The question is which of 9 crystals of space group F-43m has an elastic constant C44 within 3.00 GPa of 14.53 GPa. Calculations with PET-OMat-S in UPET 0.3.1 are made for one candidate after another.

The candidates are listed below together with their volume per atom. Each value is taken from earlier calculations.

```
candidate  volume per atom (Å³)
CdAg2Pb                  22.355
ScHfFe4                  14.066
Ta4FeS8                  19.380
NiCu2Sn                  13.837
LaMgAlAu                 23.147
YScGaAu                  21.646
LiInCdNi                 16.226
MgAl4CoO8                 9.757
HfCo4Mo                  12.726
```

The choice of candidates rests on earlier results for crystals of space group F-43m. In these, the elastic constant C44 is mostly lower where the volume per atom is larger. The first candidate is ScHfFe4. Its elastic constant C44 comes out as 77.54 GPa. Since the result lies above the target, a crystal with a larger volume per atom is taken next: CdAg2Pb, at 22.355 Å³, which gives 4.36 GPa. Line through the last two results: volume per atom ≈ 21.203 Å³. Nearest candidate left is YScGaAu at 21.646 Å³. It gives 12.38 GPa. This value is within the tolerance. The search thus ends after three runs with this crystal.